# Searching single layers that contain selenium for a target electron affinity

Question: which of 12 single layers that contain selenium has an electron affinity of 4.30 eV, within 0.04 eV? The electron affinity is calculated one candidate at a time with PBEsol in GPAW 26.7.0. The calculations used structures previously relaxed with PBE+D3(BJ).

Known band gaps of the candidates, from earlier calculations:

```json
[
  {"candidate": "Pt2Se3S", "band gap (eV)": 0.2},
  {"candidate": "Hf2Se3S", "band gap (eV)": 0.4},
  {"candidate": "Bi2TeSe2", "band gap (eV)": 1.1},
  {"candidate": "LiHf2CuSe5", "band gap (eV)": 0.3},
  {"candidate": "WMoSe2S2", "band gap (eV)": 1.7},
  {"candidate": "Al2SeS", "band gap (eV)": 2.0},
  {"candidate": "Hf3Se2S4", "band gap (eV)": 0.8},
  {"candidate": "PtSnSe4", "band gap (eV)": 0.8},
  {"candidate": "Sc2CdSe4", "band gap (eV)": 1.2},
  {"candidate": "InSe", "band gap (eV)": 1.6},
  {"candidate": "BiSbTeSe2", "band gap (eV)": 0.9},
  {"candidate": "Zr2HfSe6", "band gap (eV)": 0.3}
]
```

The choice of candidates follows a trend seen earlier for single layers that contain selenium. Those with a larger band gap mostly have a smaller electron affinity.

Run 1, PtSnSe4: 4.70 eV. Too high, so a crystal with a larger band gap is next: Sc2CdSe4 (band gap 1.2 eV). It gives 4.31 eV. This crystal matches the target within the tolerance, which ends the search after two runs.